This search concerns Al6CoIr5 (Cmmm): which strain along [100] under uniaxial stress gives a density of 12.31 g/cm³, within 0.01 g/cm³? Each run is a PET-OMat-S calculation in UPET. We can only run the calculations at -2, -1, 0, +1 and +2 %.

We start at 0 % and get 12.21 g/cm³.
Because stretching a crystal usually lowers its density and the current value is too low, the next setting to try is -1 %. This yields 12.26 g/cm³.
A linear estimate based on the last two runs gives -2.0 %. Next is -2 %, the closest available setting, with a result of 12.31 g/cm³.
That result is close enough to the target of 12.31 g/cm³, and we stop after three runs.